The aim is to find, among 12 crystals of space group R3m, a crystal whose elastic constant C13 is 149.9 GPa to within 2.0 GPa. The elastic constant C13 was computed with MACE-MPA-0 in MACE, one candidate at a time. For each candidate, the volume per atom is already known from earlier calculations, as listed below.

| candidate | volume per atom (Å³) |
|---|---|
| Si4SnC5 | 11.6 |
| TiAl2Co | 14.4 |
| TaMnB4 | 8.8 |
| Al8As4P3N | 20.3 |
| GeSn2Pb2 | 35.7 |
| GaInSbAs | 30.2 |
| Cu2SiGeAs2S2 | 20.1 |
| MgPbSeC | 23.8 |
| Ga4InP5 | 22.0 |
| LiInS2 | 21.0 |
| SrMgSO | 17.7 |
| Ni3Ag3Sn2 | 16.1 |

The choice is guided by earlier results for crystals of space group R3m: those with a larger volume per atom mostly have a lower elastic constant C13.

1. The first candidate is GaInSbAs, whose elastic constant C13 comes out as 26.1 GPa.
2. Since the result is too low, we moved to a smaller volume per atom and calculated TaMnB4 (8.8 Å³), obtaining 148.9 GPa.

This crystal therefore meets the requirement, and no further candidates need to be calculated.